We look for the biaxial strain in the (0001) plane that brings the band gap of ZrSe2 (CdI2 type) to 0.39 eV within 0.02 eV, using r2SCAN+D3(BJ) in VASP. Only -2.25, -1.5, -0.75 and 0 % are available as settings for the runs.

The search begins at -2.25 %, which gives 0.34 eV. We start at the end of the available settings, and the value comes out too low. The remaining settings all lie on one side, so we take -0.75 % next and find 0.56 eV. The target lies between the results at -2.25 % and -0.75 %, so we run at -1.5 %, between them. It gives 0.45 eV. Between the neighbouring settings -2.25 % and -1.5 % the result passes the target 0.39 eV, but neither run lands within the tolerance. Of the two, -2.25 % gives the closer value, 0.34 eV. Interpolating linearly, we place the target at roughly -1.91 %.